CuAu (P4/mmm): reaching a set mean nearest-neighbour distance by adjusting pressure

The question for CuAu (P4/mmm) is at which pressure its mean nearest-neighbour distance reaches 2.665 Å, within 0.004 Å. I am answering it with r2SCAN calculations in the unnamed code. For this question I am limited to the settings 0, 5, 10 and 20 GPa, and I cannot place runs between them.

At 10 GPa I get 2.643 Å.
The value so far was too low. Since pressure usually brings the atoms closer together, I moved to 5 GPa, on the side this points to, and obtained 2.667 Å.
This meets the target: at 5 GPa the result is 2.667 Å, after two runs in total.